This search targets an effective hole mass of 0.526 mₑ, within 0.050 mₑ, among 9 crystals of space group I4_1md. Each candidate is calculated separately with r2SCAN in VASP 6.6.1. Below, each candidate is given with its band gap from prior calculations.

| candidate | band gap (eV) |
|---|---|
| TaN | 0.74 |
| LuCuSeS | 1.27 |
| HfSiO4 | 3.96 |
| In2TeS2 | 1.99 |
| Al2TeS2 | 3.10 |
| ZrSnO4 | 2.99 |
| SnSiO4 | 3.26 |
| BaSrS3 | 1.81 |
| LuAgSeS | 1.23 |

Prior data on crystals of space group I4_1md link a larger band gap with a larger effective hole mass in most cases. This relation directs the search.

We start with TaN, which gives 0.189 mₑ. Too low: the next candidate needs a larger band gap. LuAgSeS, at 1.23 eV, yields 0.525 mₑ. This is the crystal sought, and the search ends after two runs.